**Finding the biaxial strain in the (110) plane that gives CdGeP2 (I-42d) the right reflectance at 589 nm**

This search looks for the biaxial strain in the (110) plane that brings the reflectance at 589 nm of CdGeP2 (I-42d) to 36.5 %, to within 0.1 %, using HLE17 in VASP. These calculations started from structures already relaxed with HSE06. Runs are available at 0, +0.8, +1.6 and +2.4 % and at no other settings.

A first calculation at +1.6 % yields 38.3 %. That is too high, but a single run does not reveal which way to go, so a second run follows at +0.8 %. It gives 37.4 %. On a linear estimate, the target lies at about 0.00 %. The nearest setting that can be used is 0 %, and it gives 36.4 %. The result sits close enough to the target to count as a hit, and the search finishes after three runs.